The goal is a minimum direct gap of 3.198 eV for ZnSn3O4 (Pmm2), within 0.008 eV, by adjusting the biaxial strain in the (001) plane. The runs below were done with PBE0@PBE in GPAW. For the structures themselves, a relaxation with PBE+D3(BJ) was done first, and these calculations start from it. The set of settings is fixed at 0, +1, +2 and +3 %, and runs outside that set are not possible.

I started at 0 %, which gives 3.039 eV.

At an end of the range, the first value was too low. There is nothing further out to try, so the search steps inward to +2 %, where the value is 3.142 eV.

Fitting a straight line to the last two runs gives roughly +3.1 %. Taking the nearest available setting, +3 %, the result is 3.194 eV.

That counts as a match for the target, and the search is finished after three runs.